Finding the share of Al replaced by Ga at which MgAl2O4 (spinel) reaches a target longitudinal speed of sound

The share of Al replaced by Ga is sought at which the longitudinal speed of sound of MgAl2O4 (spinel) reaches 8.929 km/s, within 0.100 km/s. This is answered by calculations with PBEsol in VASP. Runs are possible only at 0, 25, 50, 75 and 100 %.

The search is started at 100 %. The result is 7.362 km/s.

Too low a value was returned by the first run. That run had been made at an extreme setting. For this reason the remaining candidates all lie on one side, and 50 % is taken next. The result is 8.292 km/s.

A straight line through the last two runs reaches the target at about 16 %. The nearest available setting is 25 %. It gives 8.863 km/s.

The target of 8.929 km/s is therefore reached within the tolerance. The search stops here.